# Tuning the Fermi velocity of Ru (hcp) through the pressure

Using PW91 in GPAW 26.7.0, we search for the pressure at which the Fermi velocity of Ru (hcp) equals 6.865 ×10⁵ m/s to within 0.020 ×10⁵ m/s. Here the choice is limited: a run can be performed at 0, 4, 8 and 16 GPa, and at no other setting.

Starting at 16 GPa, we obtain 7.174 ×10⁵ m/s. A value that is too high at an end of the range tells us which way to go, since settings exist on one side only. The next step is 8 GPa, and this run gives 6.971 ×10⁵ m/s.

If we draw a straight line through the last two results, it meets the target at roughly 3.8 GPa. We therefore run at 4 GPa, the closest setting available, and obtain 6.864 ×10⁵ m/s. Since this is within the tolerance of the target, the search ends at this point.